The search covers 10 crystals that contain nitrogen, looking for one with a volume per atom of 14.001 Å³, within 0.200 Å³. Each candidate is calculated separately with r2SCAN+D3(BJ) in the unnamed plane-wave code.

We already have the mean atomic mass of each crystal, as listed here.

```
candidate           mean atomic mass (u)
H9C12S2NO (P2_1/c)                    10
In3B5N8 (P3m1)                        32
NbN (NiAs type)                       53
AlB5PN5 (P3m1)                        15
ScGaIn2N4 (I-4)                       50
ScAlN2 (R-3m)                         25
ScN (rock salt)                       29
YGaIn2N4 (Cm)                         56
H4CSN2 (Pnma)                         10
In2PN (P-6m2)                         69
```

Among crystals that contain nitrogen, a higher mean atomic mass has mostly gone with a larger volume per atom in earlier results, and the search uses this to pick candidates.

For YGaIn2N4, the first candidate, the result is 14.981 Å³.

That is too high, so the next candidate should have a lower mean atomic mass: ScGaIn2N4, at 50 u. It gives 14.015 Å³.

That is close enough to the target to end the search, after two runs, with this crystal.